# Selecting one of the crystals of space group I4/mmm that contain silicon by its elastic constant C11

Which of 14 crystals of space group I4/mmm that contain silicon has an elastic constant C11 of 238 GPa, within 8 GPa? The elastic constant C11 is calculated one candidate at a time with PBEsol in Quantum ESPRESSO. The following table gives the formation energy of every candidate. The values come from earlier calculations.

| candidate | formation energy (eV/atom) |
|---|---|
| LaRh2Si2 | -1.1130 |
| SrCu2Si2 | -0.4046 |
| ZrFe2Si2 | -0.7351 |
| ZrPd2Si2 | -0.8638 |
| LaRu2Si2 | -0.8926 |
| Li2SiN2 | -0.4138 |
| SrAg2Si2 | -0.3582 |
| WSi2 | -0.4459 |
| SrCd2Si2 | -0.2468 |
| YRu2Si2 | -0.9328 |
| HfNi2Si2 | -0.8220 |
| TaSi2 | -0.5047 |
| ScCu2Si2 | -0.5616 |
| Ni2Si | -0.4190 |

Earlier data on crystals of space group I4/mmm that contain silicon show a trend. A higher formation energy mostly comes with a lower elastic constant C11. We start with WSi2, which gives 445 GPa. This is too high. A crystal with a higher formation energy is next: SrCd2Si2, with -0.2468 eV/atom. It gives 101 GPa. Linear estimate: a formation energy of about -0.3261 eV/atom. Nearest candidate left: SrAg2Si2, with -0.3582 eV/atom. Result: 147 GPa. The result falls short of the target. We move to Ni2Si, with a lower formation energy of -0.4190 eV/atom, and get 233 GPa. This is the crystal sought. The search ends after four runs.